A search of crystals of space group Pm for a given band gap

We look for a band gap of 2.31 eV, within 0.09 eV, among 11 crystals of space group Pm. Each candidate gets its own PBEsol calculation in ABINIT.

Below are the candidates with their formation energy, taken from earlier calculations.

| candidate | formation energy (eV/atom) |
|---|---|
| Si2GeSn3N8 | -0.258 |
| Al2Ga2Sb3P | -0.147 |
| Zn6Be2TeSeS6 | -0.714 |
| AlGaIn5BP8 | -0.168 |
| Cs4Hg2Te3S | -0.774 |
| Si5Ge4Pb3C4 | 0.456 |
| BaCaHf2O6 | -3.394 |
| Al2Ga2As3P | -0.389 |
| Y2GaInN4 | -0.881 |
| AlGa3O6 | -2.113 |
| Y2AlBN4 | -1.259 |

Among crystals of space group Pm, those with a higher formation energy mostly have a smaller band gap. We use this trend to choose the next candidate. The search begins with Si2GeSn3N8. The result is 1.35 eV. The result is below the target, so we pick a crystal with a lower formation energy. This is Y2AlBN4, with -1.259 eV/atom. It yields 0.34 eV. Contrary to the rule of thumb, Y2AlBN4 moved the result away from the target. The formation energy does not account for everything. More candidates follow. Since the result is too low, the next choice is BaCaHf2O6, with a lower formation energy of -3.394 eV/atom. The calculation gives 3.48 eV. Too high. Next comes AlGa3O6, whose formation energy is higher at -2.113 eV/atom. Its result is 2.30 eV. This is within the tolerance. The search is complete.